### Finding the shear strain between [001] and [110] at which SnO2 (rutile) reaches a wanted mean nearest-neighbour distance

This search targets a mean nearest-neighbour distance of 2.0676 Å (within 0.0006 Å) for SnO2 (rutile), varying the shear strain between [001] and [110]. All runs use AM05 in VASP. Runs can be performed at 0, +1.5, +3 and +4.5 %, but not at any intermediate setting.

Starting at 0 %, we obtain 2.0720 Å. A value that is too high at an end setting leaves only one direction open. Moving that way, we try +1.5 % next and find 2.0679 Å. This lies within the tolerance, which completes the search.